**Finding the biaxial strain in the (001) plane that gives Mg2SiO4 (spinel) a chosen minimum direct gap**

The aim is to find the biaxial strain in the (001) plane that brings the minimum direct gap of Mg2SiO4 (spinel) to 4.964 eV, to within 0.020 eV. Each run is a calculation with PBE in CP2K. The geometries come from an earlier relaxation with PBEsol. Calculations are available only at -1.6, -0.8, 0, +0.8 and +1.6 %.

At 0 %, the first calculation gives 5.103 eV. This is above the target. One run does not show which way to go, so a second run is made at -1.6 %. It gives 5.285 eV.

The direction was wrong, so the search turns around to +0.8 %. It gives 4.975 eV. This meets the target of 4.964 eV within the tolerance, which ends the search.